At what biaxial strain in the (001) plane does YSc2In2N5 (Immm) reach a density of 6.06 g/cm³, within 0.01 g/cm³? I addressed this with a series of PBE calculations in Quantum ESPRESSO 7.5. Calculations can be carried out only at the following settings: -0.8, 0, +0.8 and +1.6 %.

I began at 0 % and obtained 6.21 g/cm³. It is known that stretching a crystal usually lowers its density. As my value so far was too high, I moved to +0.8 %, where the calculation gave 6.13 g/cm³. From a linear estimate through the last two points, the target should lie at roughly +1.50 %. I chose +1.6 % as the nearest available setting, which gave 6.06 g/cm³. This lies within the tolerance around the target of 6.06 g/cm³, so I ended the search after three runs.

The complete sequence of runs described above is listed in the following table.

```
strain (%),density (g/cm³)
0,6.21
0.8,6.13
1.6,6.06
```